# Screening crystals of two elements for a given transverse speed of sound

Target: a transverse speed of sound of 3.72 km/s, within 0.20 km/s. Candidates: 12 crystals of two elements. Method: r2SCAN+rVV10 in VASP 6.6.1, one candidate per run. From earlier calculations, the mean nearest-neighbour distance is known for each candidate. The values are:

```
candidate	mean nearest-neighbour distance (Å)
Si7Pb (I-42m)	2.39
Zr2Pd (I4/mmm)	2.89
VB2 (P6/mmm)	1.91
ScIn3 (Cu3Au type)	3.17
SnS2 (I-42d)	2.41
Si5C3 (P-43m)	1.99
AlCo (CsCl type)	2.44
CdSe (wurtzite)	2.65
CdO (rock salt)	2.35
FeCo (CsCl type)	2.45
YB6 (Pm-3m)	1.82
WS2 (Pa-3)	2.42
```

The search is guided by earlier results for crystals of two elements, in which a larger mean nearest-neighbour distance mostly came with a lower transverse speed of sound.

1. The calculation for Si5C3 comes first and yields 6.74 km/s.
2. This is too high, so the next candidate has a larger mean nearest-neighbour distance: CdSe, with 2.65 Å. It gives 1.58 km/s.
3. By a linear estimate, the target corresponds to a mean nearest-neighbour distance of about 2.38 Å. Among the remaining crystals, Si7Pb at 2.39 Å is closest. It gives 3.82 km/s.

The target is met by Si7Pb, at 3.82 km/s, after three runs.